This entry records a search for the strain along [0001] under uniaxial stress at which SiC (R3m) attains a volume per atom of 10.475 Å³ to within 0.009 Å³, using PBEsol in VASP. Calculations for this entry are available only at -0.75, 0, +0.75 and +1.5 %.

At 0 %, the starting point, the calculation yields 10.352 Å³. Given that stretching a crystal usually gives it more volume, a result that is too low calls for a move toward +0.75 %. The run there gives 10.415 Å³.

A linear estimate from the last two results puts the target near +1.46 %, so the next run is at +1.5 %, the closest setting available, and gives 10.479 Å³. With this the result falls inside the tolerance, so no further runs are needed.

All runs from the steps above are collected in the table below, kept in the order in which they were done.

```
strain (%),volume per atom (Å³)
0,10.352
0.75,10.415
1.5,10.479
```